Tuning the band gap of Mg3ZnO4 (Imm2) through the strain along [100] under uniaxial stress

Using rSCAN in VASP, we seek the strain along [100] under uniaxial stress for which the band gap of Mg3ZnO4 (Imm2) comes to 2.993 eV, allowing a tolerance of 0.005 eV. The crystal structures used here had been relaxed beforehand with a different method, PBE. Only the settings -2, -1, 0, +1 and +2 % were available for the calculations, and any answer must be drawn from them.

We begin at 0 %, which yields 2.968 eV. The result lies below the target, and with only one run the direction is unknown, so a second run follows at −2 %, giving 3.015 eV. A straight line through the last two runs reaches the target at about −1.1 %. The nearest available setting is −1 %, which gives 2.991 eV. This lies within the tolerance, so the search ends here.